Our task is to find, among 13 films with (11-20) faces, a crystal with an electron affinity of 3.11 eV, within 0.06 eV. Each candidate is calculated in turn with HSE06, using VASP. The starting point for these calculations was a set of structures already relaxed with PBEsol.

The table below gives the band gap of every candidate, taken from earlier calculations.

```
candidate          crystal structure             film  band gap (eV)
VGaC2(11-20)                  P6_3mc            6.6 Å           1.26
Cd2SeS(11-20)                   P3m1            8.4 Å           2.71
YAl2InN4(11-20)                  R3m            7.8 Å           1.75
Ga2InSb2As(11-20)               P3m1            8.6 Å           1.35
Mg4TeSeS2(11-20)                P3m1            4.2 Å           3.95
B2PN(11-20)                      R3m            5.8 Å           2.03
Al4GaSb5(11-20)                  R3m            8.7 Å           1.24
NaBiS2(11-20)                   R-3m            4.0 Å           3.09
AlN(11-20)                  wurtzite            9.3 Å           4.24
Si5Sn(11-20)                    P3m1  6.0 Å, H-capped           2.14
ScGa2InN4(11-20)                P3m1            8.4 Å           2.40
Cd2PCl(11-20)                   P3m1            6.5 Å           1.98
Ge2SnSe3(11-20)                 P3m1            6.0 Å           0.74
```

Within films with (11-20) faces, earlier results show that a smaller electron affinity is mostly found together with a larger band gap, and we let this guide the choice. We start with Cd2PCl(11-20), whose electron affinity comes out as 3.82 eV. This is too high, so a crystal with a larger band gap is chosen next: NaBiS2(11-20), with a band gap of 3.09 eV. It gives 2.29 eV. A linear estimate from the last two results places the target near a band gap of 2.50 eV. Among those left, ScGa2InN4(11-20) comes closest with 2.40 eV, and the calculation gives 3.15 eV. That falls within the tolerance, so the search ends here with this crystal after three runs.